This section searches for the shear strain between [0001] and [11-20] that brings the minimum direct gap of MgSe (wurtzite) to 2.48 eV, to within 0.01 eV, using PBEsol calculations in GPAW. For this question the available settings are 0, +1.8, +3.6 and +5.4 %. No other values can be computed.

The search starts at +5.4 %, with a result of 2.43 eV. A result below the target from the first run, made at an extreme setting, leaves only one side of the range to explore. The search therefore moves to +1.8 %, where the value is 2.51 eV. The last two results, joined by a straight line, reach the target at about +3.1 %. A run at +3.6 %, the nearest setting, gives 2.48 eV. Since this falls within the tolerance, the search is complete after three runs.